# Search over biaxial strain in the (0001) plane for the maximum zone-centre phonon frequency without LO shift of VB2 (P6/mmm)

At which biaxial strain in the (0001) plane does the maximum zone-centre phonon frequency without LO shift of VB2 (P6/mmm) reach 983.6 cm⁻¹, within 5.0 cm⁻¹? Calculations with LDA in CP2K answer this. The data set covers -2.4, -1.6, -0.8 and 0 % and no other settings.

Run 1 is at -2.4 %. The result is 1044.1 cm⁻¹. At the end setting of the first run, the value was too high. So the search can only move one way. -0.8 % comes next, with a result of 982.9 cm⁻¹. This matches the target of 983.6 cm⁻¹ within the tolerance. The search stops after two runs.